Screening crystals that contain germanium by elastic constant C44

We look for an elastic constant C44 of 28.78 GPa, within 1.00 GPa, among 8 crystals that contain germanium. One crystal is calculated at a time. The method is PW91, and the program is SIESTA. Each candidate has a known formation energy from previous calculations. The table shows these values.

| candidate | structure | formation energy (eV/atom) |
|---|---|---|
| Ge2PbC | P-6m2 | 0.684 |
| Si3Ge5 | P-43m | 0.025 |
| MgGeN2 | P3m1 | -0.500 |
| ZnGeN2 | R3m | -0.209 |
| GeSn | zinc blende | 0.022 |
| Ti2Pt2SiGe | P-4m2 | -0.896 |
| Ge2SnC | P-6m2 | 0.519 |
| SiGe | zinc blende | 0.030 |

Earlier results for crystals that contain germanium show a trend. Those with a higher formation energy mostly have a lower elastic constant C44. This trend guides the choice of candidates. For SiGe, the first candidate, the elastic constant C44 is 66.50 GPa. The value exceeds the target. The search moves to a higher formation energy. Ge2PbC has 0.684 eV/atom and gives 29.14 GPa. The result is within the tolerance of the target. This crystal is the answer, found after two runs.